**Finding the shear strain between [001] and [100] at which Pd2SiGe (P2_1/m) has the desired mean nearest-neighbour distance**

For Pd2SiGe (P2_1/m), the shear strain between [001] and [100] is sought at which the mean nearest-neighbour distance equals 2.4931 Å to within 0.0004 Å. The calculations use MACE-MPA-0 in MACE 0.3.16. The runs are restricted to the settings 0, +1.5, +3 and +4.5 %. Intermediate values cannot be computed.

A first run is made at 0 %. It gives 2.4801 Å. The first value, obtained at the extreme setting, falls short of the target. Only one side is left open, and the next run, with +1.5 %, gives 2.4863 Å. By a linear estimate from the last two runs, the target lies near +3.1 %. The closest available setting, +3 %, gives 2.4933 Å. This value meets the tolerance, and no further runs are needed.